Tuning the biaxial strain in the (001) plane to reach a chosen mean nearest-neighbour distance for SiGe5Sn4 (Imm2)

For SiGe5Sn4 (Imm2), the question was which biaxial strain in the (001) plane would bring the mean nearest-neighbour distance to 2.541 Å, within 0.002 Å. Runs with LDA in CP2K were made to settle it. Runs could be carried out only at -1.5, 0, +1.5 and +3 %, so the search was restricted to these settings.

The first run, at 0 %, gave 2.525 Å. At this stage the value was too low. It is known that stretching a crystal usually moves its atoms apart. The search therefore continued with +1.5 %, and the result was 2.542 Å. This fell within the tolerance, so the search was complete after two runs.